Selecting one of the crystals of space group Pmm2 that contain phosphorus by its density

The search covers 10 crystals of space group Pmm2 that contain phosphorus. The goal is a density within 0.100 g/cm³ of 5.669 g/cm³, computed with LDA in GPAW for one candidate after another. The table lists the known mean atomic mass of every candidate.

```
candidate	mean atomic mass (u)
Al4Sb2AsP	57.17
GaIn3As3P	83.74
GaIn3Sb3P	101.30
InB3P2N2	29.65
In4SbAs2P	95.23
YGaSbP	77.84
Ga2In2SbAs2P	83.96
AlB3P2N2	18.67
Al3InAsP3	45.45
GaB3P2N2	24.01
```

Earlier results for crystals of space group Pmm2 that contain phosphorus show that those with a higher mean atomic mass mostly have a higher density. This guides the choice.

1. We begin with GaIn3As3P. Its density comes out as 5.502 g/cm³.
2. The result lies below the target. A crystal with a higher mean atomic mass comes next, Ga2In2SbAs2P (83.96 u), and gives 5.496 g/cm³.
3. The result for Ga2In2SbAs2P moved away from the target, against the rule of thumb, so the mean atomic mass is not all that counts. The search continues. Since the value falls short of the target, we pick In4SbAs2P, with a higher mean atomic mass of 95.23 u. Its result is 5.670 g/cm³.

With this result, the crystal fits the target of 5.669 g/cm³, and no further candidates are needed. The search took three runs.